At which share of Hg replaced by Mg does the maximum zone-centre vibration frequency of HgTe (zinc blende) reach 265.13 cm⁻¹, within 5.00 cm⁻¹? Calculations with r2SCAN in the unnamed plane-wave code answer the question. Calculations are available only at 0, 25, 50, 75 and 100 %.

Starting at 100 %, the result is 284.17 cm⁻¹. At the first setting, which lies at the edge of the range, the value was too high. The search continues on the only side left, with 50 %, and the result is 253.16 cm⁻¹.

A linear estimate from the two latest runs gives about 69 %. Running at 75 %, the closest available setting, yields 266.01 cm⁻¹. The result is within the tolerance, and with that the search is complete after three runs.